Results of the band gap search over crystals that contain magnesium

To find which of 11 crystals that contain magnesium reaches a band gap of 0.45 eV (within 0.10 eV), I calculated candidates one after the other using PBE in Quantum ESPRESSO.

I have listed the formation energy for every candidate below, as known from earlier calculations.

```
candidate	formation energy (eV/atom)
Mg2Zn3Se5 (R3m)	-0.9088
MgSnO3 (R-3)	-2.0594
MgTiO3 (R-3)	-2.9604
Mg5ZnO6 (P31m)	-2.4259
MgZn (C2/m)	-0.0590
YMgGaO4 (I4mm)	-2.4078
MgMnSe2 (P-3m1)	-0.8370
Mg4SiSnO8 (F-43m)	-2.4562
MgZnRh4O8 (F-43m)	-1.0796
MgH2SeO5 (C2/c)	-1.3140
CaMgF4 (Pmmn)	-3.6622
```

Among crystals that contain magnesium, a higher formation energy has mostly gone with a smaller band gap in earlier results. That steered which candidate I picked next. Starting with YMgGaO4, I got a band gap of 3.05 eV. The value was above the target. Going to a higher formation energy meant Mg2Zn3Se5, at -0.9088 eV/atom, which gave 1.46 eV. Since the result was too high, I moved to a crystal with a higher formation energy, MgZn (-0.0590 eV/atom), and got 0.00 eV. The value was below the target. Going to a lower formation energy meant MgMnSe2, at -0.8370 eV/atom, which gave 0.41 eV. This one fits, and the search ended after four runs.